## Picking a crystal from crystals of space group Cmcm by its minimum direct gap

Calculations with HSE06 in VASP 6.6.1, one candidate at a time, are used to find which of 13 crystals of space group Cmcm has a minimum direct gap of 2.86 eV, allowing 0.20 eV. Before these calculations, the crystal structures had been relaxed with a different method, r2SCAN. The mean atomic mass of all candidates is already available and is shown below.

```json
[
  {"candidate": "BiSbSe4", "mean atomic mass (u)": 107.8},
  {"candidate": "TaNbO5", "mean atomic mass (u)": 50.6},
  {"candidate": "Al2O3", "mean atomic mass (u)": 20.4},
  {"candidate": "CsLi2Cl3", "mean atomic mass (u)": 42.2},
  {"candidate": "SrPtS2O", "mean atomic mass (u)": 72.6},
  {"candidate": "TaVO5", "mean atomic mass (u)": 44.6},
  {"candidate": "TaSbO5", "mean atomic mass (u)": 54.7},
  {"candidate": "Si", "mean atomic mass (u)": 28.1},
  {"candidate": "BiPSe4", "mean atomic mass (u)": 92.6},
  {"candidate": "SnS", "mean atomic mass (u)": 75.4},
  {"candidate": "MgSO4", "mean atomic mass (u)": 20.1},
  {"candidate": "ScVO4", "mean atomic mass (u)": 26.6},
  {"candidate": "VInO4", "mean atomic mass (u)": 38.3}
]
```

Past results for crystals of space group Cmcm suggest that a higher mean atomic mass mostly comes with a smaller minimum direct gap. The search leans on that tendency when picking candidates. The first candidate is CsLi2Cl3, and its minimum direct gap comes out at 6.92 eV. That is too high, so the next candidate should have a higher mean atomic mass: BiPSe4, with 92.6 u. It gives 1.17 eV. Drawing a straight line through the two latest results suggests a mean atomic mass of roughly 77.8 u. The nearest remaining candidate is SnS, at 75.4 u, which yields 1.23 eV. That is too low, so the next candidate should have a lower mean atomic mass: TaSbO5, with 54.7 u. It gives 2.89 eV. This is within the tolerance of the target value, so this crystal is the answer.